Find the strain along [001] under uniaxial stress for which the transverse strain of PbTiO3 (P4mm) equals 0.156 %, within 0.030 %. The calculations use revTPSS and run in VASP 6.6.1. The allowed settings are -1.5, -0.75, +0.75 and +1.5 %. We cannot run a calculation at any other setting.

First, a run at -1.5 %. This gives 0.351 %. We have a value that is too high. It is known that a crystal that is stretched in one direction usually shrinks across it. This points to +0.75 % as the next setting. That run gives -0.162 %. A straight line through the last two runs reaches the target at about -0.64 %. The nearest setting available is -0.75 %. It gives 0.175 %. This meets the target of 0.156 % within the tolerance. The search took three runs.